Matching a wanted ionisation energy within films that contain germanium

The target is an ionisation energy of 8.3 eV, within 0.1 eV. The candidates are 8 films that contain germanium. Each is calculated in turn with HSE06@PBE in GPAW. The geometry of each crystal was first relaxed with PBE.

The band gap of every candidate is known from earlier calculations. It is shown below.

| candidate | crystal structure | film | band gap (eV) |
|---|---|---|---|
| GeSe2(100) | Fdd2 | 6.9 Å | 1.8 |
| SiGe(100) | Pmma | 15.8 Å, H-capped | 1.4 |
| Ga2Ge2O7(001) | C2/c | 4.6 Å | 4.5 |
| Si7Ge(010) | Cmm2 | 14.2 Å, H-capped | 1.1 |
| Ge5Te4S(010) | Cm | 6.2 Å | 1.1 |
| Si4GeSn(100) | Imm2 | 6.0 Å, H-capped | 1.8 |
| Si3Ge2(100) | C2/m | 5.7 Å, H-capped | 2.3 |
| SiGeN2O(100) | P2_1 | 4.8 Å | 4.0 |

The choice rests on earlier results for films that contain germanium. There, a larger band gap mostly comes with a higher ionisation energy.

We start with GeSe2(100). The result is 5.8 eV. The value falls short of the target. We pick a larger band gap. SiGeN2O(100) has 4.0 eV and yields 7.8 eV. This is too low. So a crystal with a larger band gap comes next. That is Ga2Ge2O7(001), with a band gap of 4.5 eV. It gives 8.3 eV. The result meets 8.3 eV. So this crystal is the answer.